The ionisation energy is to be 6.6 eV, within 0.1 eV, for one of 13 films with (100) faces. Candidates are calculated singly with HSE06@PBE, using GPAW. Structural relaxation had been carried out beforehand with PBEsol. The following table lists the band gap for each candidate, taken from earlier calculations.

\begin{tabular}{lrrr}
\hline
candidate & crystal structure & film & band gap (eV) \\
\hline
K2PtH4(100) & I4/mmm & 14.2 Å & 3.65 \\
Mg3H2I2Cl2(100) & – & 7 Å, I at the surface & 3.37 \\
Al2InAs3(100) & I-4m2 & 4.1 Å & 2.26 \\
In2PBr(100) & Pmn2\_1 & 4.1 Å & 1.37 \\
CsSrBr3(100) & Pnma & 8.4 Å & 5.36 \\
GaAlN2(100) & Pmn2\_1 & 9.4 Å & 3.75 \\
MgGeO3(100) & Pnma & 10.3 Å & 3.75 \\
RbTlO(100) & P4/nmm & 10.2 Å & 1.05 \\
AlGa2As3(100) & Imm2 & 6.0 Å & 0.83 \\
GeSnO4(100) & Cmmm & 9.7 Å & 2.13 \\
MgTa2O6(100) & P4\_2/mnm & 7.1 Å & 5.17 \\
Mg10Zn3Sn2O15(100) & – & 13 Å, Sn at the surface & 2.46 \\
Bi2Se2O(100) & P4/nmm & 4.0 Å & 1.87 \\
\hline
\end{tabular}

In earlier results for films with (100) faces, the band gap and ionisation energy mostly rise together, a larger band gap going with a higher ionisation energy. This shapes the choice.

1. First, MgTa2O6(100): 9.2 eV.
2. The value is too high. Moving to a smaller band gap, Mg10Zn3Sn2O15(100) (2.46 eV) gives 6.6 eV.

This is the crystal we were looking for, so the search ends here.